The aim was to find, among 10 crystals that contain aluminium, a crystal whose effective electron mass equals 0.131 mₑ to within 0.010 mₑ. Each candidate was calculated in turn using PBEsol in the unnamed code. The table below gives the band gap of every candidate as known from previous calculations.

| candidate | band gap (eV) |
|---|---|
| Zn2AlAgSe2S2 (Fmm2) | 1.402 |
| Al3In2AsP4 (R3m) | 1.274 |
| Al4SnO8 (C2/m) | 3.518 |
| NaLiAl2O4 (C2/m) | 5.566 |
| Sc3AlGaN5 (Cm) | 0.592 |
| AlGa3As2P2 (P-1) | 0.375 |
| AlCu2BSe4 (I-4) | 1.379 |
| Al3GaSb3P (R3m) | 0.366 |
| Sr3TaAl3Si2O14 (P321) | 4.661 |
| AlIn3O6 (Cm) | 1.123 |

Among crystals that contain aluminium, earlier results show that a larger band gap generally goes with a larger effective electron mass. This trend guided the choice of candidates. We began with AlIn3O6, for which the effective electron mass was calculated to be 0.191 mₑ. Since the value was too high, AlGa3As2P2 was calculated next, its band gap of 0.375 eV being smaller. The result was 0.215 mₑ. AlGa3As2P2 did not follow the expected trend and moved the result away from the target. Since the band gap evidently does not account for everything, further candidates were calculated. With the result above the target, the search moved to Al3GaSb3P, whose band gap is smaller at 0.366 eV, and obtained 0.135 mₑ. This crystal thus satisfies the target of 0.131 mₑ and concludes the search.